Our task is to find, among 10 crystals that contain carbon, a crystal with a band gap of 0.80 eV, within 0.10 eV. Each candidate gets its own LDA calculation in GPAW. The geometry comes from another method: we relax each crystal structure with r2SCAN before computing anything else. The mean atomic mass is known for each crystal, and we list it below:

| candidate | structure | mean atomic mass (u) |
|---|---|---|
| CsCdHCO3 | P-6m2 | 44 |
| RbC8 | Fddd | 20 |
| Si3CO8 | P3m1 | 19 |
| Ta2CN | P-3m1 | 97 |
| TaNbC2 | C2/m | 74 |
| Si4SnC5 | P3m1 | 29 |
| Nb2AsC | P6_3/mmc | 68 |
| Nb2CN | P-3m1 | 53 |
| K2CO3 | P6_3/mmc | 23 |
| RbCdHCO3 | P-6m2 | 37 |

Earlier results for crystals that contain carbon show that those with a higher mean atomic mass mostly have a smaller band gap. We use that to pick which candidate to try.

1. First up is Nb2CN. It comes out at 0.00 eV.
2. The result is below the target, so we go for a lower mean atomic mass. With CsCdHCO3, at 44 u, we get 0.44 eV.
3. Fitting a straight line to the last two results, we land at a mean atomic mass of roughly 37 u. Among those left, RbCdHCO3 is closest with 37 u, and it gives 0.78 eV.

This crystal fits 0.80 eV, and the search ends here after three runs.